Goal: among 13 films with (10-10) faces, find one with a surface energy of 0.55 J/m² within 0.06 J/m². The surface energy is computed with PET-OMat-S+D3(BJ) in UPET for one candidate after another. For each candidate, the mean nearest-neighbour distance is known from earlier calculations:

```
candidate,crystal structure,film,mean nearest-neighbour distance (Å)
CdTe(10-10),wurtzite,11.9 Å,2.791
MgCd2Se3(10-10),P6_3mc,11.3 Å,2.578
Sc2Al3InN6(10-10),P31m,9.8 Å,1.916
NbGaC2(10-10),P6_3mc,14.9 Å,1.992
LiMgP(10-10),P-62m,11.3 Å,2.491
Cd6Te5Se(10-10),P31m,6.9 Å,2.751
Mg3Se2S(10-10),P-3m1,6.6 Å,2.445
Al6SbAs5(10-10),P31m,6.1 Å,2.454
GaSb(10-10),wurtzite,7.6 Å,2.630
InCuO2(10-10),R-3m,5.7 Å,1.874
AlGa2In3N6(10-10),P31m,15.2 Å,1.964
AlN(10-10),P6_3/mmc,11.4 Å,1.889
InN(10-10),wurtzite,12.4 Å,2.127
```

Earlier results for films with (10-10) faces show that those with a larger mean nearest-neighbour distance mostly have a lower surface energy. This relation guides the choice among the candidates.

I began with Mg3Se2S(10-10). Its surface energy comes out as 1.28 J/m².

That is too high, so the next candidate should have a larger mean nearest-neighbour distance. I chose CdTe(10-10), whose mean nearest-neighbour distance is 2.791 Å. It gives 0.33 J/m².

A straight line through the last two points gives a target mean nearest-neighbour distance of roughly 2.711 Å. Among those left, Cd6Te5Se(10-10) is closest at 2.751 Å, and its result is 0.35 J/m².

Since the result is below the target, I picked a crystal with a smaller mean nearest-neighbour distance: GaSb(10-10), at 2.630 Å. It gives 0.59 J/m².

GaSb(10-10) meets the target with 0.59 J/m², after four runs.